Which of 10 crystals of space group Pc has a formation energy of -2.139 eV/atom, within 0.050 eV/atom? To answer this, candidates are calculated one after another using PBEsol in CP2K.

The volume per atom of each candidate is known from earlier calculations and is listed below.

<table>
<tr><th>candidate</th><th>volume per atom (Å³)</th></tr>
<tr><td>HfSnS4</td><td>20.637</td></tr>
<tr><td>HfVSe4</td><td>21.877</td></tr>
<tr><td>Li2ZnSnS4</td><td>21.436</td></tr>
<tr><td>KH2Br2ClO</td><td>22.273</td></tr>
<tr><td>SnSiO4</td><td>17.443</td></tr>
<tr><td>TiSnS4</td><td>19.485</td></tr>
<tr><td>SiGeO4</td><td>15.296</td></tr>
<tr><td>TaNbP2</td><td>15.607</td></tr>
<tr><td>Bi4SeS</td><td>29.374</td></tr>
<tr><td>ZrSnS4</td><td>20.920</td></tr>
</table>

The choice is guided by earlier results for crystals of space group Pc, in which a larger volume per atom usually accompanies a higher formation energy. Starting with ZrSnS4 gives a formation energy of -0.890 eV/atom. Since the result is above the target, SiGeO4 is chosen next for its smaller volume per atom of 15.296 Å³. Its result is -2.138 eV/atom. With this the search is complete after two runs: this is the crystal required.